## Locating the biaxial strain in the plane normal to [001] at which Ba2TaBiO6 (C2/m) reached the desired band gap

In this section, the biaxial strain in the plane normal to [001] was sought at which the band gap of Ba2TaBiO6 (C2/m) reached 2.30 eV to within 0.02 eV. The runs were made with PBEsol in the unnamed code. No settings other than -4.87, -3.44, -0.48 and 0 % could be used for the runs.

Starting at 0 %, the calculation gave 2.37 eV.

The first run used the extreme setting at one end of the available range, and its value was already too high. Only settings on one side of it could therefore bring the value down, and the next run used −0.48 %, which gave 2.31 eV.

With this value inside the tolerance, the search was complete after two runs.